Finding the biaxial strain in the (010) plane that gives BaZr2PbO6 (Pmm2) its target in-plane stress

At which biaxial strain in the (010) plane does the in-plane stress of BaZr2PbO6 (Pmm2) come to 3.28 GPa, within 0.70 GPa? We answer this with PBE runs in GPAW. We can run the calculations only at -3, -1.5, +1.5 and +3 %.

First run at −1.5 %: −4.31 GPa.

So far the value is too low, and more stretching needs more tensile stress. This points to +1.5 % as the next setting. It gives 3.22 GPa.

This meets the target of 3.28 GPa, so no further runs are needed.